Which of the crystals that contain hafnium has the effective hole mass we want

The goal is to find, among 9 crystals that contain hafnium, one with an effective hole mass of 0.34 mₑ to within 0.04 mₑ. We compute the effective hole mass candidate by candidate, using revPBE in SIESTA. One thing to keep in mind is that the structures were relaxed beforehand with a different method, PBEsol.

Here is the minimum direct gap for every candidate, taken from earlier calculations:

```
candidate    structure  minimum direct gap (eV)
HfTiPb2O6         Amm2                      2.3
ZrHf3S8           Pmm2                      0.8
Sr3HfSnO7         I4mm                      3.4
BaHfAl2O6        I-42m                      3.5
Hf3Si3N8            R3                      2.8
ZrHfSnPb3O9         Pm                      3.0
HfSi4GeN8        F-43m                      3.3
Hf2SN2        P6_3/mmc                      2.0
HfTiSn2O6         Amm2                      2.0
```

So for crystals that contain hafnium, earlier results say the minimum direct gap and the effective hole mass mostly rise together. A larger minimum direct gap tends to mean a larger effective hole mass, and we pick on that basis.

Starting with Hf2SN2, we get an effective hole mass of 0.42 mₑ. The value is too high. A crystal with a smaller minimum direct gap is taken next, ZrHf3S8 (0.8 eV), and gives 0.37 mₑ. Here we have it: this crystal is the one we wanted.